Finding the biaxial strain in the (0001) plane that gives Al3SbAs2 (P3m1) a target maximum zone-centre phonon frequency without LO shift

The question is at which biaxial strain in the (0001) plane the maximum zone-centre phonon frequency without LO shift of Al3SbAs2 (P3m1) reaches 364.16 cm⁻¹, within 1.00 cm⁻¹. I approached it with MACE-MPA-0 calculations in MACE. The available settings are limited to -4.5, -3, -1.5 and 0 %, so the answer has to be taken from among these.

At 0 %, the calculation gives 347.22 cm⁻¹.
An extreme setting was used first, and the value it produced is too low. The remaining options are all on one side, so the next run is at -1.5 %, with the result 356.27 cm⁻¹.
Drawing a straight line through the two most recent points puts the target near -2.8 %, so the next run is at -3 %, the closest setting available, and it yields 364.58 cm⁻¹.
This meets the target within the tolerance. The search is complete after three runs.